**Search over shear strain between [010] and [001] for a target mean nearest-neighbour distance in TiPd2PtSi4 (Pm)**

Calculations with PBE in GPAW were run to find the shear strain between [010] and [001] that brought the mean nearest-neighbour distance of TiPd2PtSi4 (Pm) to 2.480 Å within 0.001 Å. Runs were restricted to 0, +2.25, +4.5 and +6.75 %.

A first calculation at 0 % returned 2.493 Å. The search started from an end setting, where the value was found to be too high. This left settings on one side only. +4.5 % followed and yielded 2.485 Å.

A straight line through the last two runs reached the target at about +7.3 %. The nearest available setting was +6.75 %, which gave 2.480 Å. With 2.480 Å at +6.75 %, the target was reached. The search was closed after three runs.